One candidate at a time, the effective hole mass is calculated with r2SCAN+D3(BJ) in the unnamed code until one of 12 crystals that contain tellurium gives 0.609 mₑ within 0.030 mₑ. Candidates and their minimum direct gap from prior calculations:

```
candidate,minimum direct gap (eV)
Sb2Te3 (R-3m),0.306
Ga4TeSeS2 (P3m1),0.852
Mo3TeSeS4 (Cm),1.505
In4TeSeS2 (P3m1),0.616
CeTeO (half-Heusler),0.908
Al4TeSeS2 (P3m1),1.761
Mg3Te2Se (P3m1),2.511
Ga3In3TeSe5 (Cm),1.001
Cd5Te2Se2S (R3m),0.456
Mo2TeS3 (Pmn2_1),1.334
Bi4Te3S3 (P2/m),0.512
PTeI (P3m1),0.997
```

Earlier results for crystals that contain tellurium show that a larger minimum direct gap mostly goes with a larger effective hole mass. This guides the choice of the next candidate. First run on Ga3In3TeSe5: 0.260 mₑ. Since the value is below the target, Al4TeSeS2 follows, with its larger minimum direct gap of 1.761 eV. It gives 0.313 mₑ. Being below the target, this result points to a crystal with a larger minimum direct gap. Mg3Te2Se, whose minimum direct gap is 2.511 eV, gives 0.595 mₑ. This crystal meets the target within tolerance, found after three runs. End of search.